## Effect of biaxial strain in the (100) plane on the strain normal to the plane of ZrSnSe2S2 (Cm)

This section determines the biaxial strain in the (100) plane at which ZrSnSe2S2 (Cm) has a strain normal to the plane of 1.13 %, within 0.20 %, using PBE+D3(BJ) in GPAW 26.7.0. At present, runs can be set up at -2.4, -1.2, +1.2 and +2.4 % only.

The search begins at +1.2 %, which gives −1.22 %.

So far the value is too low. Since a crystal that is stretched in a plane usually gets thinner across it, the next setting lies on the side that corrects this, and −2.4 % gives 2.32 %.

The last two runs, joined by a straight line, point to about −1.2 %. Taking the nearest setting, −1.2 %, gives 1.26 %.

This meets the target: at −1.2 %, the value is 1.26 %, after three runs in total.